Aim: find the share of Zn replaced by Hg at which ZnS (zinc blende) has a lattice parameter a of 5.79 Å, within 0.02 Å, using Stillinger-Weber in LAMMPS. Calculations can be done at 0, 25, 50, 75 and 100 % and at no other settings.

Starting at 25 % gives 5.53 Å.

This is below the target. With a single run the direction is unclear, so 0 % is tried next: 5.41 Å.

From the last two runs, a straight line points to about 79 %. Running at the nearest setting, 75 %, gives 5.75 Å.

Moving further in the same direction, to 100 %, gives 5.86 Å.

No setting meets the target 5.79 Å. The neighbouring settings 75 % and 100 % bracket it without either result falling within tolerance, and 75 % comes closest with 5.75 Å. Linear interpolation between them puts the target near 84 %.

Below are all runs from this page, in the order they were made.

| share replaced (%) | a (Å) |
|---|---|
| 25 | 5.53 |
| 0 | 5.41 |
| 75 | 5.75 |
| 100 | 5.86 |